Question: at which biaxial strain in the (001) plane does the density of GeSn (zinc blende) reach 5.619 g/cm³, within 0.010 g/cm³? Answered by calculations with r2SCAN in GPAW 26.7.0. Settings that can be run are limited to -1.6, -0.8, 0, +0.8 and +1.6 %.

Starting at 0 %, the result is 5.547 g/cm³. With the value too low, -1.6 % is taken next, since stretching a crystal usually lowers its density. Obtained: 5.653 g/cm³. The last two runs, joined by a straight line, put the target near -1.09 %. At -0.8 %, the nearest setting, the result is 5.599 g/cm³. Between -1.6 % and -0.8 % there is no further setting, and the target 5.619 g/cm³ lies between their results without either being within tolerance. Nearest result: 5.599 g/cm³, from -0.8 %. Estimated crossing by straight line: about -1.10 %.